## Selection of crystals that contain germanium by density

Which of 15 crystals that contain germanium has a density of 4.738 g/cm³, to within 0.400 g/cm³? To answer this, the density is calculated for individual candidates in turn, using PBE in VASP 6.6.1. The table below lists the known mean atomic mass for each candidate.

| candidate | mean atomic mass (u) |
|---|---|
| ZnGeSb2 (P-4m2) | 95 |
| ZnGeN (P6_3/mmc) | 51 |
| PtGe (P4/mmm) | 134 |
| CdGeTe4Br2 (I-42m) | 107 |
| Ge2Sb (antifluorite) | 89 |
| GeB2C3 (P4/mmm) | 22 |
| W3Ge (Cu3Au type) | 156 |
| Tm2GeF2 (P-3m1) | 90 |
| TaW2Ge3 (P6/mmm) | 128 |
| GeSnTe3 (P1) | 115 |
| Ge4Sb2O (I4/mmm) | 79 |
| CsLaGe (R-3m) | 115 |
| Ti3Ge2 (Pn-3m) | 58 |
| PdGe2 (cubic Laves) | 84 |
| SrPt4Ge12 (Im-3) | 102 |

Within crystals that contain germanium, earlier results show a higher density for most of those with a higher mean atomic mass. This serves as a guide in choosing among the candidates.

The first candidate is Ge2Sb, whose density comes out as 5.552 g/cm³. The result lies above the target, so Ge4Sb2O is taken next because of its lower mean atomic mass of 79 u. It gives 5.708 g/cm³. The value for Ge4Sb2O departs from the target in the direction opposite to that expected. Factors other than the mean atomic mass are therefore involved. The search is continued. Since the result exceeds the target, the next candidate should have a lower mean atomic mass. This is Ti3Ge2 (58 u), which gives 4.508 g/cm³. The crystal sought has thus been found after three runs.